## Determination of the biaxial strain in the (001) plane that gives Fe3Co2 (Fmmm) a specified maximum atomic spin moment

For Fe3Co2 (Fmmm), the biaxial strain in the (001) plane is varied until the calculated maximum atomic spin moment equals 2.474 μB within 0.005 μB. All runs use PBEsol in VASP. Only the following settings can be evaluated: 0, +0.75, +1.5 and +2.25 %.

The first run, at 0 %, gives 2.381 μB. The first run, at the extreme setting, fell short of the target. The search is thus confined to one side, and the next run, at +0.75 %, gives 2.415 μB. Drawing a straight line through the two most recent results gives an estimate of about +2.05 %. At +2.25 %, the nearest setting available, the value is 2.477 μB. This meets the tolerance, and the search is complete after three runs.

The table below lists each run described above, in the order performed.

| strain (%) | max. spin moment of an atom (μB) |
|---|---|
| 0 | 2.381 |
| 0.75 | 2.415 |
| 2.25 | 2.477 |